# Which of the crystals that contain tungsten meets a target minimum optical phonon frequency?

Using the unnamed code at the r2SCAN+D3(BJ)-ATM level, we calculate the minimum optical phonon frequency of 9 crystals that contain tungsten one at a time until a value of 24.57 cm⁻¹, within 0.20 cm⁻¹, is found.

The table below gives the mean nearest-neighbour distance of each candidate, taken from previous calculations.

| candidate | structure | mean nearest-neighbour distance (Å) |
|---|---|---|
| WMoSe4 | P-6m2 | 2.53 |
| WS2 | P6_3/mmc | 2.41 |
| WMoSeS3 | P3m1 | 2.43 |
| WSeS | Pm | 2.45 |
| WMoSe4 | Pmmn | 2.53 |
| WTeSe | P6_3mc | 2.60 |
| WMo3S8 | Cm | 2.40 |
| WMoS4 | P-6m2 | 2.40 |
| WMoSe2S2 | P-6m2 | 2.47 |

Earlier results for crystals that contain tungsten indicate that those with a larger mean nearest-neighbour distance mostly have a lower minimum optical phonon frequency, and this trend guides the choice of candidates.

WMoSe4 (Pmmn) is calculated first and gives 21.69 cm⁻¹.

The result is below the target, so WMoSeS3, with a smaller mean nearest-neighbour distance of 2.43 Å, is calculated next and gives 24.68 cm⁻¹.

This crystal therefore meets the criterion of 24.57 cm⁻¹, and the search concludes after two runs.